We search for the share of Ti replaced by Zr at which the lattice parameter a of HfTi3O8 (C2/m) reaches 9.6923 Å within 0.0200 Å, computing each run with AM05 in VASP. We restrict the calculations to the settings 0, 33.3, 66.7 and 100 %, since the setup admits no others.

We start at 33.3 % and obtain 9.3885 Å. The result falls short of the target. We test 66.7 % to learn which way the value moves and get 9.5321 Å. Since the last step helps but does not reach the target, we move on to 100 % and find 9.6973 Å. That meets the tolerance, so no further run is needed.

We collect every run from the steps above in the following table, in the order of execution.

| share replaced (%) | a (Å) |
|---|---|
| 33.3 | 9.3885 |
| 66.7 | 9.5321 |
| 100 | 9.6973 |